**The Fermi velocity of crystals that contain palladium and a search for a target value**

The task is to find which of 10 crystals that contain palladium comes to a Fermi velocity of 9.1 ×10⁵ m/s, allowing 0.2 ×10⁵ m/s. The candidates are calculated with PBE in the unnamed plane-wave code, one at a time.

The mean nearest-neighbour distance of each candidate is already known from earlier calculations and is listed in the table below.

```
candidate           mean nearest-neighbour distance (Å)
PdPt (R-3m)                                      2.7895
Co2PdPt (Pmmm)                                   2.6531
Pd2BiSb (P-6m2)                                  2.8122
MnCo2Pd (P4mm)                                   2.5091
Ni3Pd (Fm-3m)                                    2.5143
AgAu2Pd (F-43m)                                  2.8218
In2PdPt (C2/m)                                   2.8208
FeCo2Pd (P4mm)                                   2.5055
AgHgPd2 (C2/m)                                   2.8497
MnPd3 (Cu3Au type)                               2.7733
```

The choice of candidates was guided by a trend seen in earlier results for crystals that contain palladium: those with a larger mean nearest-neighbour distance mostly have a higher Fermi velocity.

Pd2BiSb is calculated first, with a result of 8.4 ×10⁵ m/s.

The result lies below the target, so AgAu2Pd is tried next, as its mean nearest-neighbour distance is larger (2.8218 Å). It gives 9.0 ×10⁵ m/s.

With this value inside the tolerance, this crystal is the one that was looked for.